There are 8 crystals of space group I4_1/amd. We need one with a band gap of 4.4 eV within 0.2 eV. Each candidate is run separately with rSCAN in VASP 6.6.1. All geometries come from a prior relaxation with PBEsol. The mean atomic mass of each candidate is already known:

```
candidate  mean atomic mass (u)
NbO2                         42
Al2CoRu                      53
BaCu2O2                      59
SrCu2O2                      49
TaBO4                        43
ZrO2                         41
NbBO4                        28
SnO2                         50
```

Earlier results on crystals of space group I4_1/amd are used here. In that group, the band gap is mostly smaller where the mean atomic mass is higher.

Run 1 is TaBO4. The band gap comes out at 4.0 eV. Below target. Next candidate: ZrO2, whose mean atomic mass is lower at 41 u. Result: 4.5 eV. That matches the target of 4.4 eV. This is the crystal sought.